We seek, among 14 crystals that contain lead, a crystal with a density of states near the Fermi level of 0.481 states/eV per atom. A deviation of 0.040 states/eV per atom is accepted. Each candidate is calculated separately with WC, using GPAW. The geometries were not relaxed with the same method. They had been relaxed with PBE in advance.

We already know the mean atomic mass of all candidates. It is listed below.

| candidate | mean atomic mass (u) |
|---|---|
| CdPbH4 (P4/mmm) | 53.9 |
| BePbS2 (P4/mmm) | 70.1 |
| PbBi (WC type) | 208.1 |
| ZnPb3Te2S2 (P4/mmm) | 125.8 |
| CuPb2O3 (Immm) | 87.7 |
| Nb6SnPb (Pm-3) | 110.4 |
| PbBi (R-3m) | 208.1 |
| ZnPbAsP (R3m) | 94.6 |
| GeSnPb2 (P3m1) | 151.4 |
| GePb3C6 (Cm) | 76.6 |
| Ta3Nb3Pb2 (R32) | 154.5 |
| PbBi (P4/mmm) | 208.1 |
| Ta6SnPb (Pm-3) | 176.5 |
| SiPb (I-4m2) | 117.6 |

Earlier results for crystals that contain lead show a pattern. Those with a higher mean atomic mass mostly have a higher density of states near the Fermi level. This guides the choice of candidates.

A first calculation, for PbBi (WC type), gives a density of states near the Fermi level of 0.588 states/eV per atom. Too high. We move to a lower mean atomic mass and select Ta6SnPb, with 176.5 u. There the value is 1.139 states/eV per atom. This result for Ta6SnPb runs against the rule of thumb. Other factors besides the mean atomic mass play a part. The search proceeds. Result too high. Next candidate CuPb2O3, mean atomic mass 87.7 u, lower than before. Result 0.152 states/eV per atom. The last two results define a straight line. It reaches the target at a mean atomic mass of about 117.3 u. Among those left, SiPb is closest, at 117.6 u, and gives 0.491 states/eV per atom. This crystal meets the requirement, and the search ends.